For MnB2 (P6/mmm), the volume per atom is to be brought to 6.794 Å³, within 0.020 Å³, by choice of biaxial strain in the (11-20) plane. Each run is a calculation with MACE-MPA-0 in MACE. Admissible settings: -3.6, -2.4, -1.2 and 0 %. No intermediate values can be computed.

The first run, at 0 %, gives 7.145 Å³. The current result is too high. It is known that stretching a crystal usually gives it more volume. The search therefore moves to -2.4 %, which yields 6.911 Å³. The linear estimate from the last two runs is about -3.6 %. The next run is at the nearest setting, -3.6 %, and gives 6.798 Å³. The deviation from the target 6.794 Å³ is within the tolerance. The search ends here.